Selecting among crystals that contain aluminium by elastic constant C11

Among 9 crystals that contain aluminium, one is sought whose elastic constant C11 is 248.19 GPa, within 9.00 GPa. Each candidate is calculated in turn, using LDA in GPAW 26.7.0. Earlier calculations give the formation energy for every candidate. They are listed below.

```
candidate	formation energy (eV/atom)
LiAlGe (half-Heusler)	-0.328
Al2Co (antifluorite)	-0.340
GaAlAs2 (P-4m2)	-0.389
AlGa2P2N (I-4m2)	-0.380
Li2AlAg (Heusler)	-0.180
Al2GaAs2P (I-4m2)	-0.457
AlIr (CsCl type)	-0.922
HfAlAu (half-Heusler)	-0.594
ScAlN2 (P4/mmm)	-1.776
```

Earlier results for crystals that contain aluminium show that those with a higher formation energy mostly have a lower elastic constant C11. This guides the choice.

The first calculation is for Al2GaAs2P. Its elastic constant C11 is 149.11 GPa.

The value is too low. So the search moves to a lower formation energy. The next candidate is AlIr (-0.922 eV/atom), which gives 340.15 GPa.

By a linear estimate, the target needs a formation energy of about -0.698 eV/atom. Among the remaining crystals, HfAlAu is closest (-0.594 eV/atom). It gives 213.22 GPa.

The search ended without a match. From the results so far and the search rule, the wanted crystal should have a formation energy between -0.922 eV/atom and -0.594 eV/atom. None of the untried candidates lies in that range. The closest result was that of HfAlAu, with 213.22 GPa.